Target effective electron mass in crystals of space group Pmmm

The target is an effective electron mass of 0.47 mₑ, within 0.03 mₑ. The candidates are 10 crystals of space group Pmmm. They are calculated one after the other with PBEsol in GPAW. The table lists the band gap of each candidate from earlier calculations.

| candidate | band gap (eV) |
|---|---|
| Mg3HgF8 | 2.83 |
| HfSi2GeO8 | 1.58 |
| SrSiGePbO6 | 0.40 |
| HfTiSiSnO8 | 1.41 |
| Cs2SnPbI4Br2 | 0.47 |
| CsSnI2Cl | 1.50 |
| CsPbI2Cl | 2.19 |
| CsGeI2Cl | 1.66 |
| RbPbIBrCl | 1.16 |
| Cs2SnPbIBr5 | 0.61 |

The choice is guided by earlier results. For crystals of space group Pmmm, a larger band gap mostly means a larger effective electron mass. First comes Cs2SnPbIBr5. The calculated effective electron mass is 0.14 mₑ. This is too low. The next candidate should have a larger band gap. CsGeI2Cl, at 1.66 eV, gives 0.81 mₑ. A straight line through the last two results puts the target at a band gap of about 1.13 eV. Of the remaining candidates, RbPbIBrCl comes nearest, at 1.16 eV. It gives 0.15 mₑ. A straight line through the two latest results hits the target at a band gap of roughly 1.40 eV. The best match left is HfTiSiSnO8 with 1.41 eV. Its value is 0.81 mₑ. The range from 1.16 eV to 1.41 eV is where the wanted band gap should lie. That range follows from the results so far and the rule that guided the search. It contains no untried candidate. The closest result was 0.15 mₑ, for RbPbIBrCl. The search ends here without a match.